Matching a target degree of spin polarisation near the Fermi level within crystals with the rock-salt structure

One candidate at a time, PBE runs in VASP look for a crystal among 9 crystals with the rock-salt structure with a degree of spin polarisation near the Fermi level of 87.45 %, within 0.60 %. Already known for all candidates is the mean atomic mass:

| candidate | mean atomic mass (u) |
|---|---|
| HoSe | 122 |
| NdS | 88 |
| NdSe | 112 |
| TmN | 91 |
| VO | 33 |
| ErAs | 121 |
| TbSe | 119 |
| NdTe | 136 |
| CoO | 37 |

For crystals with the rock-salt structure, earlier results suggest that the degree of spin polarisation near the Fermi level is mostly higher where the mean atomic mass is higher, so the choice follows the mean atomic mass.

1. Starting with NdTe, the calculated degree of spin polarisation near the Fermi level is 89.17 %.
2. To come down, the next choice is HoSe, whose mean atomic mass of 122 u is lower. It gives 90.64 %.
3. The result for HoSe moved away from the target, against the rule of thumb, so mean atomic mass is not all that counts. The search goes on. To come down, the next choice is TbSe, whose mean atomic mass of 119 u is lower. It gives 88.45 %.
4. This is too high. The next candidate should have a lower mean atomic mass. NdSe, at 112 u, gives 87.46 %.

The result meets the target of 87.45 %, which ends the search with this crystal.